Search among crystals that contain tin for a set density

Which of 11 crystals that contain tin has a density of 2.5 g/cm³, to within 0.2 g/cm³? Each candidate is calculated in turn with SevenNet-0 in SevenNet 0.13.0.

The candidates are listed below with their mean atomic mass, which is already known.

```
candidate           structure  mean atomic mass (u)
Sn4Bi3SbO14              R-3m                 65.80
MnSnBi2O6                  Cm                 68.76
Zr2TiSn3O9               Amm2                 48.70
Ag2HgSnTe4               Pmm2                130.68
In2Cu3Sn                 Amm2                 89.83
Co3Sn2Te2                R-3m                 95.63
CsSnF3       cubic perovskite                 61.72
SnSiO4                  P-3m1                 35.13
SnSe2                   Fd-3m                 92.22
Sn3TeSe2                P-3m1                106.95
LiMg14Sn                 Amm2                 29.12
```

The choice is guided by earlier results for crystals that contain tin: in these, the density is mostly higher where the mean atomic mass is higher.

1. Starting with LiMg14Sn, the result is 2.1 g/cm³.
2. The value is below the target. The next candidate has a higher mean atomic mass: SnSiO4, at 35.13 u, which gives 2.6 g/cm³.

This is the crystal that matches 2.5 g/cm³, so the search finishes here.